**Finding the biaxial strain in the (001) plane at which SrF2 (fluorite) has a desired volume per atom**

The aim was to find the biaxial strain in the (001) plane at which SrF2 (fluorite) attained a volume per atom of 15.513 Å³ within 0.030 Å³. Calculations were performed with PBEsol in VASP 6.6.1. Only the settings -3.6, -2.4, -1.2 and 0 % were available for the calculations.

The first run, at 0 %, gave 15.988 Å³. The next step followed from the fact that stretching a crystal usually gives it more volume. Given that the value so far was too high, -1.2 % was evaluated and produced 15.751 Å³. A linear estimate from the last two runs placed the target near -2.4 %. The run at -2.4 %, the closest available setting, yielded 15.519 Å³. The run at -2.4 % gave 15.519 Å³, which met the target of 15.513 Å³, after three runs in total.